At which biaxial strain in the (010) plane does BaTiSO2 (Pmm2) reach a volume per atom of 17.141 Å³, within 0.040 Å³? This is answered with PBEsol calculations in VASP 6.6.1. Only the settings -2.4, -1.6, -0.8 and 0 % are available for calculation.

The search starts at 0 %, which gives 17.393 Å³.

The last result was too high. The relevant physical fact is that stretching a crystal usually gives it more volume. Accordingly, −0.8 % was chosen next. This run gave 17.163 Å³. The target is met within the tolerance. The search ends with this run.